Matching a wanted band gap among crystals of four elements

Among 11 crystals of four elements, one is sought whose band gap is 0.9 eV, within 0.1 eV. Each candidate is calculated in turn, using HSE06 in the unnamed plane-wave code. The crystal structures had been relaxed with r2SCAN before these calculations.

The mean atomic mass is already known for all candidates. It is given in the table below.

| candidate | structure | mean atomic mass (u) |
|---|---|---|
| GaIn3Cd2O8 | R-3m | 55 |
| ScGaCu2O4 | P-3m1 | 38 |
| SrCaTi2O6 | Fm-3m | 32 |
| Mg2GeSnO6 | C2/m | 34 |
| HfZn3AlGa2 | C2/c | 77 |
| Ga2InSb2P | P3m1 | 88 |
| TaNbCN | Pmm2 | 75 |
| Sb4PIO4 | C2/m | 71 |
| Ga3InAs2P2 | P3m1 | 67 |
| Cu2AuPdSn2 | P4/nmm | 111 |
| MnPbPF | P4/nmm | 78 |

Earlier results for crystals of four elements show that those with a higher mean atomic mass mostly have a smaller band gap. This guides the choice.

1. The first candidate is ScGaCu2O4. Its band gap comes out as 2.5 eV.
2. This lies above the target. A crystal with a higher mean atomic mass is tried next: GaIn3Cd2O8, at 55 u. The result is 2.6 eV.
3. The result for GaIn3Cd2O8 moved away from the target. This goes against the rule of thumb. So the mean atomic mass is not all that counts. The search goes on. Since the value is too high, we move to a higher mean atomic mass. The candidate is MnPbPF (78 u), which gives 0.0 eV.
4. By a linear estimate, the target needs a mean atomic mass of about 70 u. Among the remaining crystals, Sb4PIO4 is closest (71 u). It gives 0.4 eV.
5. A linear estimate from the last two results places the target near a mean atomic mass of 62 u. The closest remaining candidate is Ga3InAs2P2 (67 u). It gives 0.9 eV.

This crystal fits. Five runs were made in all.